Tuning the volume per atom of TaSiC2 (P6_3mc) by strain along [1-100] under uniaxial stress

The strain along [1-100] under uniaxial stress at which the volume per atom of TaSiC2 (P6_3mc) equals 12.151 Å³ within 0.007 Å³ is sought. Calculations are carried out with PET-OMAD-S in UPET 0.3.1. Calculations can be performed only at -2.25, -1.5, -0.75 and 0 %.

A first calculation at 0 % yields 12.194 Å³. So far the result is too high. It is known that stretching a crystal usually gives it more volume. The search is therefore moved to -1.5 %, and 12.105 Å³ is obtained. A straight line through the last two runs reaches the target at about -0.72 %. The nearest available setting, -0.75 %, is used next and gives 12.155 Å³. The search therefore ends, the target of 12.151 Å³ having been reached within the tolerance after three runs.